**Searching crystals of space group Pmn2_1 for a chosen band gap**

Which of 11 crystals of space group Pmn2_1 gives a band gap of 3.469 eV? We accept results within 0.100 eV. Calculations use mBJ in VASP 6.6.1, one candidate at a time. All calculations start from structures relaxed with PBE.

The table below gives the known mean atomic mass of each candidate.

| candidate | mean atomic mass (u) |
|---|---|
| MgZnO2 | 30 |
| GaBAs2 | 58 |
| BaSrZr2O6 | 50 |
| Al2SeS | 41 |
| ZrTiO4 | 34 |
| GaAlAs2 | 62 |
| Mg3AlBS6 | 28 |
| GeSnO4 | 43 |
| RuSbAs | 99 |
| ZnBeO2 | 27 |
| MgZn3O4 | 36 |

For crystals of space group Pmn2_1, earlier results link mean atomic mass and band gap. As the mean atomic mass rises, the band gap usually falls. The choice follows that link.

The search begins with Al2SeS, which gives 2.707 eV. Too low. We move to a lower mean atomic mass and try Mg3AlBS6 (28 u). The result is 3.674 eV. The last two results suggest, by a straight line, a mean atomic mass of about 31 u. Among those left, MgZnO2 is nearest with 30 u. It yields 3.454 eV. This crystal matches the target within the tolerance. The search is done.